The share of F replaced by H at which the band gap of CaF2 (fluorite) equals 3.34 eV within 0.40 eV is sought. Calculations are carried out with r2SCAN0 in VASP. The crystal structures used here had been relaxed beforehand with HSE06. Calculations can be performed only at 0, 37.5, 50, 87.5 and 100 %.

Starting at 37.5 %, the first result is 7.38 eV. The result is too high, and one run does not show which way the setting should be changed. A second run is therefore made at 50 %, giving 7.16 eV. To continue the change that moved the value toward the target, the next run is placed at 100 %. The result is 2.03 eV. A straight line through the last two runs reaches the target at about 87 %. The nearest available setting, 87.5 %, is used next and gives 3.09 eV. The target is thereby met within the tolerance, so no further runs are made.